Looking through crystals that contain magnesium for a given band gap

Our task is to find, among 9 crystals that contain magnesium, a crystal with a band gap of 1.7 eV, within 0.2 eV. Each candidate gets its own LDA calculation in ABINIT. Earlier calculations tell us the mean nearest-neighbour distance of all the candidates. Let us write them down.

| candidate | structure | mean nearest-neighbour distance (Å) |
|---|---|---|
| MgAgP | half-Heusler | 2.59 |
| CaMgSi2O6 | C2/c | 1.71 |
| MgSiO3 | R-3 | 1.80 |
| Mg3PbB | Pm-3m | 2.48 |
| Mg3SbN | Pm-3m | 2.32 |
| Mg3AsN | Pm-3m | 2.25 |
| Mg3PN | Pm-3m | 2.22 |
| MgCdSe2 | R3m | 2.56 |
| MgAgAs | half-Heusler | 2.66 |

Among crystals that contain magnesium, a larger mean nearest-neighbour distance mostly goes with a smaller band gap, judging by earlier results. That guides our choice here.

We begin with MgAgP and get 0.0 eV. That lands too low. We choose Mg3SbN, which has a smaller mean nearest-neighbour distance of 2.32 Å, and get 0.8 eV. Too low. We move to a smaller mean nearest-neighbour distance and take Mg3PN, whose mean nearest-neighbour distance is 2.22 Å. It gives 1.7 eV. Here we find it: this is the crystal we are after.